Sought: one of 12 crystals that contain selenium with a volume per atom of 38.772 Å³, within 0.300 Å³. Candidates are calculated one at a time with PBE+rVV10L in VASP.

The following table gives the known mean atomic mass of each candidate.

<table>
<tr><th>candidate</th><th>mean atomic mass (u)</th></tr>
<tr><td>TiSe2 (CdI2 type)</td><td>69</td></tr>
<tr><td>Nb2Te3Se (P3m1)</td><td>108</td></tr>
<tr><td>W2TeSe3 (P3m1)</td><td>122</td></tr>
<tr><td>HfSe2 (CdI2 type)</td><td>112</td></tr>
<tr><td>Mo2SeS3 (P3m1)</td><td>61</td></tr>
<tr><td>MoSe2 (CdI2 type)</td><td>85</td></tr>
<tr><td>WMoTe2SeS (P3m1)</td><td>108</td></tr>
<tr><td>LiInSe2 (R-3m)</td><td>70</td></tr>
<tr><td>LiInSe2 (Pna2_1)</td><td>70</td></tr>
<tr><td>Cd2TeSe (P4mm)</td><td>108</td></tr>
<tr><td>NbMoTe2Se2 (P-6m2)</td><td>100</td></tr>
<tr><td>Pb6Te3SeS2 (P31m)</td><td>147</td></tr>
</table>

Earlier results for crystals that contain selenium show that a higher mean atomic mass mostly goes with a larger volume per atom. This guides the choice of candidates. The search starts with MoSe2, which gives 20.781 Å³. The value lies below the target, so Pb6Te3SeS2 is chosen for its higher mean atomic mass, 147 u. It yields 38.903 Å³. That is close enough to the target, and this crystal is the one looked for.